The task is to pick out, from 12 crystals that contain copper, a crystal whose mean nearest-neighbour distance is 2.64 Å within 0.01 Å. Each candidate is calculated in turn with PET-OMAD-S, using UPET.

The table below gives the known mean atomic mass of each candidate.

| candidate | structure | mean atomic mass (u) |
|---|---|---|
| AlCuAg | I4mm | 66 |
| In2CuAgTe4 | I-4 | 114 |
| GaCu | P3m1 | 67 |
| GaCdCu | Pmmm | 82 |
| TiAl4Cu | P4/nmm | 37 |
| CsCu2I3 | Cmcm | 107 |
| LiLu4CuAg2S8 | Cm | 78 |
| CuAu | CsCl type | 130 |
| NaCuTe | P4/nmm | 71 |
| Al5Cu3Ag2 | C2/m | 54 |
| InCuTe2 | I-42d | 108 |
| Cu5AuSn6 | P-3m1 | 102 |

Among crystals that contain copper, a higher mean atomic mass has mostly gone with a larger mean nearest-neighbour distance in earlier results. That helped decide which candidate to try. I started with AlCuAg, which gave 2.59 Å. That is too low, so the next candidate has a higher mean atomic mass: LiLu4CuAg2S8, with 78 u. It gave 2.42 Å. Against the rule of thumb, LiLu4CuAg2S8 took the result further from the target. So the mean atomic mass is only part of the picture, and the search continues. Since the result is below the target, I moved to a higher mean atomic mass and took CuAu (130 u), which gave 2.64 Å. That matches the target of 2.64 Å within the tolerance, so this is the crystal I was looking for. It took three runs to find it.